Calculations in UPET with PET-OMAD-S are used here. They should find the pressure at which GaN (wurtzite) reaches a bulk modulus of 208.7 GPa, within 3.0 GPa. Each run must use one of the listed settings. These are 0, 4, 8 and 12 GPa.

We start at 8 GPa. The result is 215.7 GPa.

That is too high. One run does not show which way to go. So a second run follows at 4 GPa. It gives 200.7 GPa.

So no available setting works. The neighbours 4 GPa and 8 GPa bracket 208.7 GPa, but both results fall outside the tolerance. 8 GPa is closest, with 215.7 GPa. A straight line through the two results meets the target at roughly 6.1 GPa.